We are given 9 crystals that contain titanium and need one with a longitudinal speed of sound of 7.218 km/s, to within 0.100 km/s. Candidates are calculated one by one using MACE-MPA-0+D3(BJ) in MACE 0.3.16. The volume per atom of each candidate is known from earlier calculations and is listed in the table below.

\begin{tabular}{lrr}
\hline
candidate & structure & volume per atom (Å³) \\
\hline
Ba3Zr2TiO9 & P-3m1 & 14.359 \\
TiCd2SiO6 & Fm-3m & 10.275 \\
Na4TiZn2SnSe6S2 & Cm & 24.136 \\
Ti2N2O & Cmc2\_1 & 15.989 \\
BaTi2PbO6 & Fm-3m & 12.598 \\
BaSrHfTiO6 & F-43m & 13.347 \\
BaCaTi2O6 & P4mm & 12.408 \\
ScTiO3 & Pmn2\_1 & 9.739 \\
SrTiO3 & R3m & 12.065 \\
\hline
\end{tabular}

To guide the choice, we use a trend from earlier results for crystals that contain titanium: those with a larger volume per atom mostly have a lower longitudinal speed of sound.

The first candidate is Ba3Zr2TiO9, whose longitudinal speed of sound comes out as 6.785 km/s.

As the value falls short of the target, the next candidate should have a smaller volume per atom. This is BaSrHfTiO6, at 13.347 Å³, which gives 6.750 km/s.

Contrary to expectation, BaSrHfTiO6 takes us further from the target, a sign that volume per atom is not all that counts. We continue searching. To bring the value up, the next candidate has a smaller volume per atom: BaCaTi2O6 (12.408 Å³). It returns 6.312 km/s.

Here the rule of thumb fails: BaCaTi2O6 lies further from the target, so more than volume per atom matters. The search proceeds. To bring the value up, the next candidate has a smaller volume per atom: TiCd2SiO6 (10.275 Å³). It returns 7.236 km/s.

Here we have found the crystal in question, and no further run is needed.